Which of 8 crystals that contain silicon has a minimum direct gap of 4.055 eV, within 0.100 eV? We calculate the minimum direct gap for one candidate at a time, with revPBE in GPAW 26.7.0. The geometries are those relaxed with LDA, not with the method used for the values.

We already know the mean atomic mass for each candidate:

```
candidate  structure  mean atomic mass (u)
SiGeN2O           Cc                  28.9
HfSiN2O           Cc                  50.1
Si5GeN8          I-4                  23.2
Si3N4         P6_3/m                  20.0
ZrSiN2O           Cc                  32.7
Si5Sn           C2/m                  43.2
TiSiN2O           Cc                  24.0
NiSi3P4        I-42m                  33.4
```

We draw on earlier results for crystals that contain silicon. In these, a higher mean atomic mass mostly means a smaller minimum direct gap. That steers the choice.

TiSiN2O goes first. It gives 2.640 eV.

The value falls short. We choose Si3N4, whose mean atomic mass of 20.0 u is lower. The calculation yields 4.541 eV.

A straight line through the two latest results points to a mean atomic mass near 21.0 u. The remaining candidate closest to this is Si5GeN8 (23.2 u). The calculation yields 4.045 eV.

That matches the target of 4.055 eV, and we stop here after three runs.